**Biaxial strain in the (0001) plane as a means of setting the volume per atom of Ni3Pd4 (R-3m)**

For Ni3Pd4 (R-3m), the question is which biaxial strain in the (0001) plane brings the volume per atom to 14.16 Å³, within 0.02 Å³. This is answered by calculations with MACE-MPA-0 in MACE 0.3.16. Runs are limited to 0, +1, +2 and +3 %, and no intermediate settings are available.

Starting at 0 %, we obtain 13.67 Å³. Physically, stretching a crystal usually gives it more volume. As the value so far is too low, the next run was made with +2 %, which yields 14.00 Å³. The last two results define a straight line that meets the target at about +3.0 %. At +3 %, the nearest setting available, the value is 14.16 Å³. This agrees with the target of 14.16 Å³ within the tolerance, and the search ends after three runs.